We seek the pressure that brings the mean nearest-neighbour distance of BaSi2 (P6/mmm) to 2.755 Å, within 0.002 Å, using SevenNet-0 calculations in SevenNet. The admissible settings are 0, 0.5, 1, 1.5 and 2 GPa, and no others.

First run, at 2 GPa: 2.746 Å. Result so far: too low. Known relation: pressure usually brings the atoms closer together. Next setting accordingly: 1 GPa. Value: 2.763 Å. Estimate (straight line, last two runs): 1.47 GPa. Available setting closest to it: 1.5 GPa, with 2.754 Å. That meets the target of 2.755 Å within the tolerance, so no further run is needed.